The task here is to pick out, from 11 crystals of three elements, one with a maximum zone-centre phonon frequency without LO shift of 377 cm⁻¹ to within 10 cm⁻¹. The maximum zone-centre phonon frequency without LO shift is calculated one crystal after another, using PBEsol in the unnamed plane-wave code. From earlier calculations, the bulk modulus of each candidate is already known:

```
candidate	structure	bulk modulus (GPa)
ZrTaGe2	P4/mmm	141.3
In2SbP	P3m1	51.2
Ti4CN2	I4/mmm	239.6
BaCuGe3	I4mm	69.8
MgFeF4	Cmmm	103.1
Sr3NiO4	Pm-3m	101.9
Al2CuRh3	P4/mmm	213.4
Zr3HfN4	Cmmm	272.6
TiAlPt2	P4/mmm	211.5
In5BP6	Cm	75.1
TiAlNi2	Heusler	180.9
```

Among crystals of three elements, a higher bulk modulus has mostly gone with a higher maximum zone-centre phonon frequency without LO shift in earlier results, so the search uses that as a guide.

Candidate 1 is Zr3HfN4, with a maximum zone-centre phonon frequency without LO shift of 518 cm⁻¹.

That's too high, so next is a crystal with a lower bulk modulus: TiAlPt2, at 211.5 GPa. It gives 345 cm⁻¹.

A linear estimate from the two most recent results suggests a bulk modulus of approximately 222.8 GPa. The nearest remaining candidate is Al2CuRh3, with 213.4 GPa, which yields 371 cm⁻¹.

This result fits, so this crystal is the answer and the search ends.